In this section, the biaxial strain in the (001) plane was sought at which the Fermi velocity of WMo (Cmmm) reached 7.741 ×10⁵ m/s to within 0.010 ×10⁵ m/s. The runs were made with PBE in CP2K. Only the settings -4.5, -3, -1.5 and 0 % were open to calculation.

At 0 %, the first calculation yielded 7.573 ×10⁵ m/s. A value that was too low came from the first run, which had used the outermost setting. This left settings on a single side, and the run with -3 % that came next gave 7.820 ×10⁵ m/s. A straight line through the last two runs reached the target at about -2.0 %. The nearest available setting was -1.5 %, which gave 7.741 ×10⁵ m/s. This result met the target of 7.741 ×10⁵ m/s within the tolerance, which ended the search after three runs.